# The band gap of SnSe2 (CdI2 type) as a function of strain along [0001] under uniaxial stress

This section follows a search for the strain along [0001] under uniaxial stress at which the band gap of SnSe2 (CdI2 type) equals 0.71 eV within 0.01 eV, using HSE06 in PySCF. Before these calculations, the structures were relaxed with a different method, PBE+D3(BJ). We cannot choose the setting freely, because runs are possible only at -2.25, -1.5, -0.75 and 0 %.

The search begins at 0 %, where the value is 0.87 eV. Since the first run, made at the end of the range, gave a value that was too high, every setting that could lower it lies on the same side. We take -0.75 % next and find 0.80 eV. From a straight line through the two latest points, the target should lie near -1.71 %. The closest setting available, -1.5 %, yields 0.77 eV. That step was not large enough, although the direction was correct. At -2.25 %, further along, the result is 0.71 eV. The result therefore meets the target of 0.71 eV within the tolerance, and we end the search.